At what biaxial strain in the (001) plane does the minimum direct gap of AsPO4 (Pnma) reach 5.429 eV, to within 0.005 eV? We answer this with r2SCAN+rVV10 calculations in the unnamed code. Since calculations could be done at -2.4, -1.6, -0.8 and 0 % only, the question must be answered among these values.

The first run, at −0.8 %, gives 5.499 eV. Too high so far. Since one run alone does not show which way to go, a second one follows at 0 %, yielding 5.527 eV. From a straight line through the two latest points, the target should lie at roughly −2.80 %. A run at −2.4 %, the nearest setting to this, yields 5.432 eV. This is within the tolerance, so the search ends here.

The following table summarises each run in turn, from first to last.

| strain (%) | minimum direct gap (eV) |
|---|---|
| −0.8 | 5.499 |
| 0 | 5.527 |
| −2.4 | 5.432 |